Suppose we need the mean nearest-neighbour distance of Mg2Si (antifluorite) to be 2.6588 Å, within 0.0040 Å. We find the pressure that achieves this by calculating with PBEsol in VASP 6.6.1 at one setting after another. Only a fixed set of settings is available for the runs, namely 0, 2, 4 and 6 GPa.

Our first calculation is at 4 GPa. The result is 2.6824 Å.

The result so far is too high. Since pressure usually brings the atoms closer together, the next setting should lie on the side that corrects this, so we ran 6 GPa, which gave 2.6590 Å.

This result meets the target within the tolerance, so we stopped the search at this point.